## Crystals of space group R-3m: search by minimum direct gap

This section searches 13 crystals of space group R-3m for a minimum direct gap of 1.83 eV within 0.10 eV, calculating one candidate after another with r2SCAN in the unnamed code. For each candidate, the mean nearest-neighbour distance is available from earlier calculations. The values are these:

```
candidate,mean nearest-neighbour distance (Å)
Ca2AuBrO2,2.278
CuScO2,1.895
LaAgO2,2.139
NaLuS2,2.739
Sc4InN5,2.256
HgPb3Se4,3.015
GaAlN2,2.052
LaCuO2,1.958
Sc2AlIn2N5,2.223
Ca3Ta2O8,1.946
Al4InN5,2.065
Cs3K2AgSb2,3.337
LaSiO,2.410
```

Among crystals of space group R-3m, a larger mean nearest-neighbour distance has in earlier results mostly gone with a smaller minimum direct gap. The choice of candidates follows this rule.

The first run, on LaCuO2, yields 2.75 eV. The result exceeds the target. The next candidate has a larger mean nearest-neighbour distance: Ca2AuBrO2 (2.278 Å), giving 3.25 eV. Contrary to the guide, Ca2AuBrO2 moves the result away from the target. The mean nearest-neighbour distance is therefore not the only factor, and the search goes on. Since the value lies above the target, NaLuS2 is chosen for its larger mean nearest-neighbour distance of 2.739 Å. It yields 3.67 eV. The result for NaLuS2 moved away from the target, contrary to the rule of thumb, so the mean nearest-neighbour distance does not determine the outcome alone. The search continues. Since the value lies above the target, Cs3K2AgSb2 is chosen for its larger mean nearest-neighbour distance of 3.337 Å. It yields 1.83 eV. The tolerance is met, and this crystal is the one looked for. The search took four runs.